Among 9 crystals of space group I4/mmm, which one has a density of states near the Fermi level of 0.34 states/eV per atom, to within 0.04 states/eV per atom? Each candidate is calculated in turn with PW91, using FLEUR. Each crystal structure was first relaxed with r2SCAN, and the calculations were then performed on the relaxed structures. The mean atomic mass needs no calculation, as it is known for all candidates. It is shown in the table below.

```
candidate  mean atomic mass (u)
Al2Cu                        39
ZrF2                         43
Ru2Mo                        99
Ru2W                        129
NbRu2                        98
ZrV2N3                       39
ZrW2N3                       83
ZrH2                         31
TiGe2                        64
```

Among crystals of space group I4/mmm, a higher mean atomic mass has mostly gone with a higher density of states near the Fermi level in earlier results. This helps us decide which candidate to try. We start with ZrF2. Its density of states near the Fermi level is calculated to be 0.67 states/eV per atom. The result is above the target, so we move to a crystal with a lower mean atomic mass. We choose ZrH2 (31 u), which gives 0.22 states/eV per atom. The value lies below the target, and the next choice is therefore Al2Cu, with a higher mean atomic mass of 39 u. Its result is 0.35 states/eV per atom. That matches the target of 0.34 states/eV per atom within the tolerance, and the search is complete after three runs.